Our aim was to find a candidate among 10 crystals that contain phosphorus with a maximum atomic spin moment within 0.1 μB of 3.8 μB. The calculations were done one crystal at a time in VASP with PBE+U. For each candidate, the volume per atom is known from previous calculations:

| candidate | volume per atom (Å³) |
|---|---|
| Li2MnP2O8 (C2/c) | 11.7 |
| Eu2Ni12P7 (P-6) | 12.8 |
| Gd2Cu6As2P3 (I4/mmm) | 16.3 |
| Gd4Cu5P7 (I-42m) | 17.4 |
| Ca2FePO6 (Cmc2_1) | 13.2 |
| Eu4Pd5P5 (Cmcm) | 20.2 |
| Mn3CuP2O9 (P-1) | 12.2 |
| VMnP2O8 (P2_1/m) | 12.5 |
| Gd2NiAsP (P6_3/mmc) | 20.8 |
| CrNi2P2O8 (P2_1/c) | 11.6 |

Among crystals that contain phosphorus, earlier results show that a larger maximum atomic spin moment is mostly found where the volume per atom is larger. This guided our choice. First we calculated Ca2FePO6: 4.2 μB. Since this is too high, the next candidate should have a smaller volume per atom. We chose Mn3CuP2O9 (12.2 Å³) and got 4.6 μB. This goes against the rule of thumb: Mn3CuP2O9 takes us further from the target. Clearly the volume per atom does not decide everything, so we continued. We are above the target, and a crystal with a smaller volume per atom comes next: CrNi2P2O8, at 11.6 Å³. Its result is 3.8 μB. This crystal fits the target of 3.8 μB, and the search ends after three runs.